This search looks for the pressure that brings the lattice parameter c of K2GeSnCl6 (P4/mmm) to 10.3882 Å, within 0.0300 Å, using PET-OMAD-S in UPET. We can run at 0, 2, 4, 6 and 8 GPa, nothing in between.

Starting at 4 GPa: 10.2271 Å.

Next run: 2 GPa, chosen because the value is too low and pressure usually shortens the lattice parameters. It gives 10.4023 Å.

Target reached within the tolerance after two runs, so no further runs are needed.

By interpolation between the runs, the setting for exactly 10.3882 Å is about 2.16 GPa.